We want to know at which strain along [001] under uniaxial stress the uniaxial stress of Si3Ge3N8 (Pm) comes to 1.2 GPa, give or take 0.2 GPa. The calculations were done with MACE-MPA-0 in MACE. Keep in mind that we can run it at -1, -0.5, +0.5 and +1 %, and at no other setting.

Starting at -0.5 %, the result was -1.2 GPa. Up to now the value is too low. It is known that more stretching needs more tensile stress. Following that, the search moves on to +0.5 %, where the result is 1.2 GPa. This result is close enough to 1.2 GPa, so no further runs are needed. The search took two runs in total.